The task is to identify, among 13 crystals that contain scandium, one with a band gap of 2.752 eV within 0.100 eV. Calculations with PBE in SIESTA 5.4.2 are carried out for one candidate at a time. Structural relaxation had been carried out in advance with PBEsol, and the resulting geometries were used as given. The known values of mean atomic mass for the candidates are collected in the table below.

| candidate | structure | mean atomic mass (u) |
|---|---|---|
| YSc2GaN4 | R3m | 38 |
| YScAlN3 | P3m1 | 34 |
| Sc3AlGaN5 | Cm | 30 |
| ScNbO4 | P-4m2 | 34 |
| Sc5Al2N7 | C2/m | 27 |
| Mg3ScGaO6 | R3m | 26 |
| Sc5InO9 | Cm | 32 |
| ScP | P6_3/mmc | 38 |
| Ba2Sc2MnO6 | I4/mmm | 47 |
| Sc4Al2GaInN8 | P2/m | 33 |
| YSc7N8 | Cmmm | 32 |
| Sc2AlGaSiO8 | Cm | 26 |
| ScAlO3 | I4/mcm | 24 |

Earlier results for crystals that contain scandium show that those with a higher mean atomic mass mostly have a smaller band gap, and this guides the choice of candidates.

The first candidate is YSc2GaN4, whose band gap comes out as 0.484 eV.

The result lies below the target. Accordingly, Sc5Al2N7 was selected, whose mean atomic mass of 27 u is lower. Its calculation yielded 0.335 eV.

Against expectation, the value for Sc5Al2N7 lies further from the target, so the mean atomic mass cannot account for everything. The search is continued nonetheless. Since the value falls short of the target, the next candidate was chosen with a lower mean atomic mass. This is ScAlO3, at 24 u, and the result was 2.760 eV.

This crystal is therefore the one sought, and the search is concluded after three runs.